Using UPET with PET-OMat-S, the workflow calculates the mean nearest-neighbour distance of 9 crystals of space group P-3m1 one by one until it finds a value of 2.62 Å, within 0.03 Å. The mean atomic mass of every candidate is already known and is listed in the table below.

| candidate | mean atomic mass (u) |
|---|---|
| Ce2TiO6 | 47.12 |
| NaInB2C2 | 30.58 |
| MnCo2RuGe2 | 69.86 |
| In3Pt2 | 146.92 |
| Mg2CrMoN4 | 31.57 |
| NiCu3Pt2 | 106.58 |
| PdPt2Sn6 | 134.32 |
| Ti3Fe6Sn2C | 60.68 |
| CaSn2Sb2 | 104.20 |

Since, among crystals of space group P-3m1, the mean nearest-neighbour distance has mostly been larger where the mean atomic mass is higher, the workflow takes this into account when choosing the next candidate.

Starting the search, Ce2TiO6 is calculated first and gives 2.18 Å.

This is too low, so the next candidate should have a higher mean atomic mass. The choice is CaSn2Sb2, whose mean atomic mass is 104.20 u, and it gives 3.14 Å.

Drawing a straight line through the two most recent results places the target near a mean atomic mass of 73.28 u. The nearest remaining crystal is MnCo2RuGe2, at 69.86 u, which yields 2.48 Å.

After three runs, the workflow stops without a crystal that meets the target of 2.62 Å. The results and the search rule both point to a mean atomic mass between 69.86 u and 104.20 u, but no candidate left untried lies there. Of the crystals computed, MnCo2RuGe2 came nearest, with 2.48 Å.